We want to know at which pressure the volume per atom of La (P6_3/mmc) comes to 37.209 Å³, allowing 0.100 Å³ either way. PBE calculations in VASP will tell us. You can only run the calculation at the following settings: 0, 0.5, 1 and 1.5 GPa.

We start at 1.5 GPa and get 35.270 Å³. At this point the result is too low, and pressure lowers the volume per atom. The search therefore continues with 1 GPa, which yields 35.887 Å³. A straight line through the last two runs reaches the target at about -0.07 GPa. The nearest available setting is 0 GPa, which gives 37.250 Å³. That meets the target of 37.209 Å³ within the tolerance, and the search ends.